**Identifying a crystal with a specified Fermi velocity among crystals of two elements**

The aim of this search is to find which of 14 crystals of two elements has a Fermi velocity of 12.0 ×10⁵ m/s, within 0.4 ×10⁵ m/s. The Fermi velocity is calculated for one candidate at a time with PBE in VASP.

The table below records the mean nearest-neighbour distance of the candidates, taken from earlier calculations.

```
candidate           mean nearest-neighbour distance (Å)
NiPd (P4/nmm)                                      2.53
HoB2 (P6/mmm)                                      2.16
ZrAl (WC type)                                     3.03
MgIn3 (Cu3Au type)                                 3.30
TiH (P4_2/mmc)                                     1.87
MoP (NiAs type)                                    2.46
Al2In (I4/mmm)                                     2.91
Fe2Ni (P-3m1)                                      2.45
TmN (rock salt)                                    2.41
AgW3 (Cu3Au type)                                  2.84
SbSe (rock salt)                                   3.00
NiAu (R-3m)                                        2.69
NbW2 (CdI2 type)                                   2.78
CaSi (NiAs type)                                   3.07
```

Within crystals of two elements, earlier results suggest that the Fermi velocity is mostly higher where the mean nearest-neighbour distance is larger. The candidates are chosen with this in mind.

The first candidate is ZrAl, whose Fermi velocity comes out as 3.5 ×10⁵ m/s. The result lies below the target. Accordingly, MgIn3 was selected, whose mean nearest-neighbour distance of 3.30 Å is larger. Its calculation yielded 12.3 ×10⁵ m/s. This crystal meets the requirement, and the search is accordingly closed.